Finding the pressure that gives Ni2CuSn (F-43m) a chosen density

The goal is to find the pressure that gives Ni2CuSn (F-43m) a density of 9.71 g/cm³, within 0.02 g/cm³. Calculations with r2SCAN in VASP are used for this. The calculations can only be done at 0, 1.5, 3, 4.5 and 6 GPa.

The first calculation is at 1.5 GPa. The result is 9.62 g/cm³.

So far the result is too low. Since pressure raises the density, the next setting should be 4.5 GPa. The run with 4.5 GPa gives 9.78 g/cm³.

The last two runs define a straight line. This line reaches the target at roughly 3.2 GPa. The run at the nearest setting, 3 GPa, gives 9.70 g/cm³.

This value is close enough to 9.71 g/cm³. No further runs are needed.